For Sc2C (CdI2 type), which share of C replaced by Ge gives a distance to the site's neighbours of 2.5605 Å, within 0.0050 Å? We answer this with calculations in the unnamed code, using r2SCAN+D3(BJ). The choice of settings is limited to 0, 5.56, 11.11 and 25 %, and no further values can be calculated.

Starting at 5.56 %, we obtain 2.5379 Å. That is too low, and one run does not show which way to go, so a second run is made at 25 %. It gives 2.5608 Å. This is within the tolerance of the target, and the search is complete. If we interpolate between the runs, the value of exactly 2.5605 Å corresponds to about 24.75 %.